Search over biaxial strain in the (0001) plane for YFe3 (R-3m). Goal: net spin moment per atom = 1.176 μB within 0.007 μB. Runs: PBEsol, VASP. Runs are available only at -2, -1, 0, +1 and +2 %.

The first calculation, at 0 %, gives 1.214 μB. Above target, direction unknown from one point. Second run at -2 % gives 1.136 μB.

Estimate by straight line: -1.0 %. Next run at -1 %: 1.178 μB. This is within the tolerance around the target of 1.176 μB, so the search ends here after three runs.